Calculations with PBEsol in VASP locate the biaxial strain in the (0001) plane that brings the minimum direct gap of ZnS (P6_3mc) to 2.112 eV, within 0.003 eV. The computed data cover only the settings -0.8, 0, +0.8 and +1.6 %.

Run one, at 0 %, gives 2.105 eV. This is too low, and the direction is not yet known, so a second run is made at +1.6 %, giving 1.929 eV. Since the value moved away from the target, -0.8 %, on the opposite side, is tried: 2.122 eV. The target of 2.112 eV lies between the results for the adjacent settings -0.8 % and 0 %, neither of which is within the tolerance. The search therefore ends without a match. The nearest result, 2.105 eV, belongs to 0 %, and linear interpolation places the target at about -0.33 %.